The aim is to find, among 11 sheets that contain selenium, a crystal whose interlayer binding energy is 0.5803 J/m² within 0.0100 J/m². Each candidate is calculated in turn with PBE+D3(BJ) in VASP.

The layer spacing of each candidate is known from earlier calculations. The values are listed below.

| candidate | form | layer spacing (Å) |
|---|---|---|
| PtTeSe | turned 180°, Te over Te | 5.33 |
| GaSe | parallel, Se over Ga | 7.95 |
| Pt2TeSe | turned 180°, Se over Pt | 6.68 |
| TaSe2 | turned 180°, Se over a hollow | 6.20 |
| TiSeS | turned 180°, S over Se | 6.32 |
| WSe2 | turned 180°, Se over Se | 6.99 |
| Bi2Se3 | parallel, Se over Bi | 9.85 |
| MoSeS | turned 180°, S over Se | 6.79 |
| Ga2SeS | parallel, Se over Ga | 7.85 |
| Sb2Se3 | parallel, Se over Sb | 9.72 |
| InSbTeSe2 | parallel, Te over Se | 10.38 |

We rely on a trend found in earlier results for sheets that contain selenium. A larger layer spacing there mostly comes with a lower interlayer binding energy. This trend informs which candidate to try.

Starting with GaSe, the result is 0.2944 J/m².

This result is too low, so the next candidate should have a smaller layer spacing. It is PtTeSe, with a layer spacing of 5.33 Å, and gives 0.5791 J/m².

The crystal therefore meets the target. No further candidates were examined.